The question is at which biaxial strain in its plane the band gap of GaInSe2 (single layer) reaches 1.580 eV, within 0.010 eV. I answered it with optB86b-vdW calculations in VASP. Only -0.75, 0, +0.75 and +1.5 % are available as settings for the runs, so intermediate values can't be checked directly.

At 0 %, the first calculation comes out at 1.554 eV. That falls short of the target. To find the direction, the second run is at -0.75 %, giving 1.578 eV. That's within the tolerance, so the search is done.